The question was which of 15 crystals that contain magnesium had a band gap of 4.73 eV, within 0.09 eV. We calculated the band gap one candidate at a time, with DD-r2SCANH in VASP. We did not relax the structures here. That had been done earlier with r2SCAN. The table below lists the known mean atomic mass of each candidate.

| candidate | structure | mean atomic mass (u) |
|---|---|---|
| MgCdTe2 | R3m | 98.0 |
| Mg3CdSe4 | P-43m | 62.7 |
| MgC2 | C2/m | 16.1 |
| Mg2HgC3N6 | C2/m | 30.8 |
| CaMgC4 | Cmmm | 18.7 |
| Mg2ZrTiO6 | P4/mmm | 28.4 |
| Mg2AlCuTe4 | I-42m | 81.2 |
| MgCdO2 | R3m | 42.2 |
| Ca3MgC8 | Immm | 20.1 |
| MgSe | zinc blende | 51.6 |
| SrMg2AsP | P3m1 | 48.4 |
| MgC2 | P4_2/mnm | 16.1 |
| MgF2 | rutile | 20.8 |
| MgCdSe2 | P-4m2 | 73.7 |
| MgCdSe2 | R3m | 73.7 |

For crystals that contain magnesium, earlier data linked mean atomic mass and band gap. A higher mean atomic mass mostly came with a smaller band gap. That guided which candidate we tried.

Mg2ZrTiO6 was calculated first. The band gap was 2.51 eV. Too low. The next candidate needed a lower mean atomic mass. MgC2 (P4_2/mnm) had 16.1 u and gave 4.74 eV. This crystal met the target of 4.73 eV. The search ended.